**Finding a chosen formation energy among crystals of space group F-43m**

Which of these 11 crystals of space group F-43m has a formation energy of -2.086 eV/atom, within 0.100 eV/atom? The formation energy is calculated with r2SCAN in VASP 6.6.1, one candidate at a time.

Earlier calculations already give the mean nearest-neighbour distance for every candidate, as listed here.

<table>
<tr><th>candidate</th><th>mean nearest-neighbour distance (Å)</th></tr>
<tr><td>Mg2AlTl</td><td>3.068</td></tr>
<tr><td>BaLaAgTeO6</td><td>2.159</td></tr>
<tr><td>Sc4MnZnSe8</td><td>2.557</td></tr>
<tr><td>MgIn4CdTe8</td><td>2.876</td></tr>
<tr><td>SrLaTiFeO6</td><td>2.109</td></tr>
<tr><td>RbKTiCl6</td><td>2.604</td></tr>
<tr><td>Fe2CoSn</td><td>2.587</td></tr>
<tr><td>SrMgHfTiO6</td><td>2.119</td></tr>
<tr><td>Li2AlAg</td><td>2.716</td></tr>
<tr><td>Fe2CoGe</td><td>2.465</td></tr>
<tr><td>BaSrNbAlO6</td><td>2.118</td></tr>
</table>

In earlier results for crystals of space group F-43m, the ones with a larger mean nearest-neighbour distance mostly had a higher formation energy as well. This serves as a guide for the search.

1. The search starts with SrMgHfTiO6, which gives -3.217 eV/atom.
2. That is below the target. Next comes Fe2CoGe, with a larger mean nearest-neighbour distance of 2.465 Å, and it gives -0.118 eV/atom.
3. The last two results, joined by a straight line, suggest a mean nearest-neighbour distance of about 2.245 Å. Next is therefore BaLaAgTeO6, at 2.159 Å, the nearest remaining candidate, giving -2.071 eV/atom.

The result falls within the tolerance, so this crystal is the answer and no more candidates need checking.